**Shear strain between [1-100] and [11-20] as a means of setting the minimum direct gap of Al2SbP (R3m)**

At which shear strain between [1-100] and [11-20] does the minimum direct gap of Al2SbP (R3m) reach 0.294 eV, within 0.009 eV? Calculations with PBEsol in SIESTA 5.4.2 are used to answer this. Calculations are available at 0, +1.2, +2.4 and +3.6 % and at no other settings.

A first calculation is made at 0 % and returns 0.415 eV. Too high a value from the first run, made at the end of the available range, leaves only one direction open. The next run therefore uses +2.4 % and gives 0.299 eV. Since this falls within the tolerance, the search is complete.